**Which of the films that contain aluminium has the wanted ionisation energy**

We search 17 films that contain aluminium for an ionisation energy of 5.66 eV, within 0.05 eV, calculating one candidate at a time with PBE+D3 in GPAW. Before these calculations, the crystal structures had been relaxed with PBEsol. Earlier calculations give the band gap of each candidate:

```
candidate          crystal structure                    film  band gap (eV)
AlGa2SbP2(11-20)                P3m1                   4.0 Å            1.8
GaAlN2(100)                   Pmn2_1                   9.4 Å            2.5
Li2AlGaO4(010)                  C2/m                   7.1 Å            2.7
Al3Cu2AgO6(100)                 C2/m                   6.5 Å            0.2
AlInSbAs(11-20)                  R3m                   8.7 Å            1.0
GaAlSb2(11-20)                   R3m                   4.3 Å            1.2
Al2GaP3(010)                       –  12 Å, P at the surface            1.3
AlHO2(010)                      Pnma                   7.1 Å            4.0
AlGaInP3(11-20)                 P3m1                   5.9 Å            0.6
AlGaPN(010)                       Cm                   8.7 Å            0.9
AlGa2As2P(100)                 I-4m2                   7.9 Å            1.1
KAlTe2(101)                   I4/mcm                   5.3 Å            2.3
AlN(10-10)                  wurtzite                  13.5 Å            2.8
AlGaInSb3(010)                    Cm                  19.9 Å            0.6
AlGa2SbAs2(11-20)               P3m1                   8.3 Å            0.9
AlAs(110)                zinc blende                  14.1 Å            0.8
AlP(11-20)                  wurtzite                  11.6 Å            1.9
```

Earlier results for films that contain aluminium show that those with a larger band gap mostly have a higher ionisation energy. This guides the choice among the candidates.

The first candidate is Al3Cu2AgO6(100), with an ionisation energy of 5.41 eV. The result is below the target. We turn to AlGaInP3(11-20), whose band gap is larger at 0.6 eV, and obtain 5.47 eV. A straight line through the last two results puts the target at a band gap of about 1.9 eV. Of the remaining candidates, AlP(11-20) comes nearest, with 1.9 eV, and it gives 5.66 eV. This crystal is therefore the one sought, and the search ends after three runs.